## Search among crystals of four elements for a specified value of the minimum direct gap

The task is to identify which of 11 crystals of four elements has a minimum direct gap of 3.729 eV within 0.100 eV. Candidates are calculated one after another with LAK, using VASP. The crystal structures were relaxed beforehand with PBEsol. Known values of the mean atomic mass are collected for every candidate in the table below.

```json
[
  {"candidate": "ScAlGa2N4", "structure": "P-42m", "mean atomic mass (u)": 33.4},
  {"candidate": "Mg3Cd4Te6Se", "structure": "Cm", "mean atomic mass (u)": 97.7},
  {"candidate": "Sr2ZrSnO6", "structure": "P4/mmm", "mean atomic mass (u)": 48.1},
  {"candidate": "Sc2AlInN4", "structure": "R3m", "mean atomic mass (u)": 36.0},
  {"candidate": "K4TaAlCl12", "structure": "R-3m", "mean atomic mass (u)": 43.9},
  {"candidate": "SrSn2PbO6", "structure": "Fm-3m", "mean atomic mass (u)": 62.8},
  {"candidate": "AlGaIn2N4", "structure": "P3m1", "mean atomic mass (u)": 47.8},
  {"candidate": "Cd4TeSeS2", "structure": "R3m", "mean atomic mass (u)": 90.0},
  {"candidate": "SnPbBi2O6", "structure": "R-3", "mean atomic mass (u)": 84.0},
  {"candidate": "YAl2GaN4", "structure": "P-42m", "mean atomic mass (u)": 33.6},
  {"candidate": "CdPb2SeS2", "structure": "P-3m1", "mean atomic mass (u)": 111.7}
]
```

The choice of the next candidate was guided by earlier results for crystals of four elements, according to which the minimum direct gap mostly falls as the mean atomic mass rises. The first candidate is Mg3Cd4Te6Se, for which a minimum direct gap of 2.039 eV is obtained. As the value falls short of the target, a candidate with a lower mean atomic mass is chosen, namely SrSn2PbO6 (62.8 u), which yields 2.661 eV. With the result below the target, Sc2AlInN4 is selected next for its lower mean atomic mass of 36.0 u. This yields 2.275 eV. The rule of thumb is not followed by Sc2AlInN4, whose result moved away from the target. Factors other than the mean atomic mass therefore play a role, and the search is continued. A crystal with a lower mean atomic mass is required because the result lies below the target. ScAlGa2N4, with a mean atomic mass of 33.4 u, is calculated next and gives 3.782 eV. This crystal is thus the one sought, and no further candidates were calculated. In total, four runs were made.